## Which of the crystals of space group P31m has the wanted band gap

We look for a crystal among 13 crystals of space group P31m with a band gap of 2.984 eV. A result within 0.090 eV counts. Each candidate is calculated on its own with PBEsol+D3 in SIESTA.

The table below gives the known mean atomic mass of every candidate.

```
candidate   mean atomic mass (u)
Cd5HgSeS5                   83.5
Al5InN6                     27.8
Cd6SeS5                     76.1
Cd6Se5S                     91.8
Al2Ga3InN6                  38.5
Al5InP6                     36.3
Mg5CdS6                     35.5
Al5InSb6                    81.7
MgCd5S6                     64.9
AlGa3In2N6                  45.8
ZnCd5SeS5                   72.2
Al5InAs6                    58.3
Zn6Te3SeS2                  76.5
```

The choice was guided by earlier results for crystals of space group P31m. In that group, those with a higher mean atomic mass mostly have a smaller band gap.

For Cd5HgSeS5, the first candidate, we get 0.953 eV.

The value is too low, so the next crystal needs a lower mean atomic mass. We try Al5InN6 (27.8 u) and get 3.200 eV.

We draw a straight line through the last two results. It meets the target at a mean atomic mass of about 33.2 u. The nearest remaining crystal is Mg5CdS6 (35.5 u). Its result is 2.996 eV.

This is within the tolerance. So this crystal is the one, found after three runs.